**Finding the share of Ge replaced by Si that gives Ge (diamond) a target lattice parameter a**

For Ge (diamond), the goal is a lattice parameter a of 5.60 Å within 0.01 Å, and PET-OMat-S calculations in UPET are used to find the share of Ge replaced by Si that achieves it. Runs were possible at 0, 37.5, 50, 87.5 and 100 % and at no other settings, which limits the question to these points.

The first run, at 37.5 %, gives 5.64 Å. The result lies above the target, and with only one run the direction is unknown, so a second run follows at 87.5 %, giving 5.50 Å. A linear estimate from the last two runs points to about 52 %, so we run at 50 %, the closest available setting, and obtain 5.60 Å. The result falls within the tolerance, which ends the search after three runs.